The question addressed here is at which biaxial strain in the (001) plane the band gap of CaO (rock salt) equals 3.48 eV to within 0.01 eV. Calculations with PBEsol+D4 in the unnamed code are used to answer it. The available runs are restricted to the settings 0, +1, +2 and +3 %.

The initial run is made at 0 % and gives 3.54 eV. Because the initial run was made at the extreme setting and its value was too high, the search could continue in one direction only. At +2 % the value is 3.44 eV. Drawing a straight line through the two most recent results gives about +1.2 % for the target. The run at +1 %, the nearest available setting, gives 3.49 eV. This lies within the tolerance, and the search is complete after three runs.